The share of Ca replaced by Mg at which the bulk modulus of CaS (rock salt) reaches 78 GPa within 1 GPa is sought. It is determined by PBEsol calculations with Quantum ESPRESSO 7.5. The settings available for runs are limited to 0, 25, 50, 75 and 100 %.

At 50 %, a value of 68 GPa is obtained. The value is too low. To find which way to go, a run at 25 % is made, giving 64 GPa. Going the other way, a run at 75 % gives 72 GPa. Continuing in the same direction, a run at 100 % gives 78 GPa. This is within the tolerance, and the search ends.